Let's search 14 crystals that contain gallium for one whose band gap comes to 1.52 eV, within 0.06 eV, calculating one candidate at a time with HSE06+D4 in the unnamed code. Just so it's clear where the structures come from, they had been relaxed with PBEsol beforehand, not with the method used for these values. The table gives the mean atomic mass for all the candidates, known beforehand.

| candidate | mean atomic mass (u) |
|---|---|
| Al2Ga3InAs6 (P31m) | 69 |
| AlGa2In3N6 (Cm) | 50 |
| GaInAs2 (P3m1) | 84 |
| GaInN2 (R3m) | 53 |
| Ga3As2P (Imm2) | 65 |
| Ga3In4As7 (R3m) | 85 |
| ZnGa2S4 (I-42m) | 48 |
| Ga7SbAs6 (R3m) | 76 |
| GaAlAs2 (P3m1) | 62 |
| Ga3In2N5 (R3m) | 51 |
| Ga2In2AsP3 (Cm) | 67 |
| AlGa3In2As6 (P31m) | 76 |
| AlGaIn4As6 (Cm) | 84 |
| GaInBiAs (R3m) | 117 |

Going by earlier results for crystals that contain gallium, those whose mean atomic mass is higher mostly have a band gap that is smaller. That steers the next pick. The first candidate is Ga3In2N5, and it gives 1.25 eV. The result lies below the target. The next candidate therefore has a lower mean atomic mass, namely ZnGa2S4 at 48 u, and gives 3.16 eV. That is too high, so a crystal with a higher mean atomic mass comes next: AlGa2In3N6, with a mean atomic mass of 50 u. It gives 1.53 eV. That matches 1.52 eV, so the search ends here after three runs.